The question here is which biaxial strain in the (10-10) plane brings the minimum direct gap of BaAg2S2 (P-3m1) to 0.807 eV, within 0.001 eV. I ran PBEsol in ABINIT to find it. The available runs cover -3, -1.5, 0, +1.5 and +3 % and nothing in between.

The run at -3 % comes out at 0.811 eV. My first run used a setting at one end of the available range, and the value came out too high. That left only the settings on one side. I ran -1.5 % next, and it gave 0.808 eV. That is close enough, so no further runs were needed.